Out of 16 crystals that contain germanium, which one comes to a band gap of 0.41 eV, within 0.07 eV? We check the candidates one after another with PBEsol in VASP.

To guide the search, the mean atomic mass of each candidate is listed below:

| candidate | mean atomic mass (u) |
|---|---|
| K2Hg3Ge2S8 (C2) | 72 |
| ZrHfGe2O8 (P-1) | 45 |
| Zn2GeO3 (P3m1) | 42 |
| Ti2TaGe3 (P2/c) | 82 |
| Si3Ge2C5 (P3m1) | 29 |
| Na2CoGeO4 (Pmn2_1) | 30 |
| Pd3Ge2 (P-6m2) | 93 |
| Ti3GeO8 (Cmmm) | 29 |
| MgGeAs2 (I-42d) | 62 |
| ZnGeAsP (P3m1) | 61 |
| GeSn3C2 (Imm2) | 75 |
| ZrSi5Ge5C (Cm) | 51 |
| Ta2SiGe (Pmm2) | 116 |
| Mn2CoNiGe2 (P-6m2) | 62 |
| GeSnSe3S (P1) | 77 |
| Si6GeC5 (R3) | 25 |

Previous results give us a rule of thumb for crystals that contain germanium. When their mean atomic mass is higher, their band gap is mostly smaller, and this guides the choice. We start with ZrSi5Ge5C, which comes out at 0.00 eV. That falls short of the target, which points to a lower mean atomic mass. The choice is Zn2GeO3, with a mean atomic mass of 42 u, and it comes out at 0.43 eV. So this is the crystal we set out to find, and it took two runs to get there.